Calculations with LDA in Quantum ESPRESSO 7.5 serve to find the biaxial strain in the (001) plane that brings the minimum direct gap of LaSF (P4/nmm) to 1.17 eV, to within 0.01 eV. The calculations rest on structures relaxed earlier with PBEsol. Calculations are available only at -1.5, 0, +1.5 and +3 %, so the answer must be chosen from these settings.

The search begins at +1.5 % with a value of 1.33 eV. The value is too high so far, and the direction of change is not yet known, so 0 % is tried next. The result is 1.25 eV. A straight line through the last two runs reaches the target near −1.5 %. The nearest available setting, −1.5 %, gives 1.17 eV. This agrees with the target of 1.17 eV within the tolerance, so the search ends after three runs.